To find the share of Mo replaced by Fe that brings the density of Mo (bcc) to 10.16 g/cm³ (tolerance 0.10 g/cm³), we ran a series of PBE calculations in GPAW. Within this study, runs can be made at 0, 25, 50, 75 and 100 % and at no other setting.

Starting from 25 %, we obtain 9.65 g/cm³.

To establish a direction after this too-low value, we calculated at 50 %, obtaining 9.23 g/cm³.

That step moved away from the target. Reversing direction to 0 % yields 10.10 g/cm³.

This lies within the tolerance, and the search for 10.16 g/cm³ ended after three runs.

For completeness, the table below gives every run described above in chronological order.

| share replaced (%) | density (g/cm³) |
|---|---|
| 25 | 9.65 |
| 50 | 9.23 |
| 0 | 10.10 |